# Search for the shear strain between [100] and [001] at which GaAlAs2 (P-4m2) reaches a set mean nearest-neighbour distance

I want to find the shear strain between [100] and [001] at which GaAlAs2 (P-4m2) has a mean nearest-neighbour distance of 2.4590 Å, within 0.0010 Å. For this, I run AM05 calculations in VASP 6.6.1. I can run the calculations only at the following settings: 0, +1.8, +3.6 and +5.4 %.

I begin with a run at +5.4 % and obtain 2.4336 Å. The first run, at the extreme end of the available settings, gave a result that was too low, so only the settings on one side of it remain. I continue with +3.6 %, which gives 2.4417 Å. Drawing a straight line through the last two runs puts the target at roughly −0.2 %. I take 0 %, the nearest available, and get 2.4583 Å. This is within the tolerance, so I stop here.